### Search among films with (010) faces for a target electron affinity

This search covers 11 films with (010) faces. The target is an electron affinity of 4.76 eV, within 0.07 eV, calculated with PBE in CP2K 2026.2 for one candidate at a time. The structures used were those relaxed previously with PBEsol, a separate method. Values of band gap from prior calculations are available for all candidates:

```
candidate         crystal structure             film  band gap (eV)
SiGe4Sn(010)                   Imm2  6.2 Å, H-capped            1.0
Ge3Te2S(010)                     Cm            8.1 Å            0.8
NaBiS2(010)                    Fdd2           11.6 Å            0.9
HfSnO4(010)                  P2_1/c            9.6 Å            2.5
GaAl3N4(010)                     Cm            6.3 Å            2.6
HfTiO4(010)                  P2_1/m            3.8 Å            4.2
GeSnN2(010)                    Ima2            7.7 Å            1.3
AlBN2(010)                       Cm            5.3 Å            2.0
AlGaInN3(010)                    Cm            9.7 Å            1.2
LaSbO4(010)                    Pbcn           12.9 Å            2.6
Al2In3SbAs4(010)                 Cm            6.4 Å            0.3
```

The choice is guided by earlier results for films with (010) faces: in these, a larger band gap mostly accompanies a smaller electron affinity. For the first candidate, LaSbO4(010), the electron affinity is found to be 2.48 eV. As the value is below the target, Al2In3SbAs4(010) is tried next, having a smaller band gap (0.3 eV). It yields 4.73 eV. The crystal therefore meets the requirement, and the search stops after two runs.